The task is to find the share of Te replaced by S at which Cd4Te3Se (Amm2) has a transverse speed of sound of 1.600 km/s, within 0.010 km/s, using r2SCAN in VASP 6.6.1. The choice is limited to 0, 33.3, 66.7 and 100 %, since runs are possible only there.

The first result, at 100 %, is 1.832 km/s. At the first setting, which lies at one end of those available, the value is too high. It follows that the next candidate is 66.7 %. This run gives 1.722 km/s.

The last two runs, joined by a straight line, point to about 30 %. At 33.3 %, the nearest available setting, the value is 1.650 km/s. By a straight line through the last two points the target lies at about 10 %. The run at 0 %, nearest to it, gives 1.595 km/s. The result is within the tolerance, and no further run is needed.